Screening films that contain oxygen by ionisation energy

To find which of 10 films that contain oxygen comes within 0.20 eV of an ionisation energy of 4.95 eV, I ran AM05 in SIESTA 5.4.2 for one candidate at a time. Earlier calculations already give the mean nearest-neighbour distance of every candidate. They are listed below.

```
candidate      crystal structure    film  mean nearest-neighbour distance (Å)
AgAsO2(001)                   C2  18.9 Å                                 1.92
Cu2O(111)                  Pn-3m   9.8 Å                                 1.84
LaLuO3(11-20)               P3m1   5.6 Å                                 2.17
YNbO4(001)                  P2/c   7.9 Å                                 1.94
GeO2(0001)                P3_221   5.7 Å                                 1.72
TiSnO4(100)                I-4m2   5.8 Å                                 1.93
RbLaO2(11-20)               R-3m   5.6 Å                                 2.45
MgZn3O4(010)                Amm2  11.7 Å                                 1.92
ZrHfO4(001)                 P2_1  10.5 Å                                 2.02
RbReO4(001)               I4_1/a   9.7 Å                                 1.95
```

In earlier results for films that contain oxygen, the ionisation energy was mostly lower where the mean nearest-neighbour distance was larger. I took this as the guide for the search.

First candidate: GeO2(0001), giving 8.07 eV.

The result is above the target, so I took ZrHfO4(001), with a larger mean nearest-neighbour distance of 2.02 Å. It gives 3.50 eV.

Too low. I moved to a smaller mean nearest-neighbour distance with Cu2O(111) (1.84 Å), which gives 4.90 eV.

So this crystal is the one that was wanted, and no further candidates need to be checked.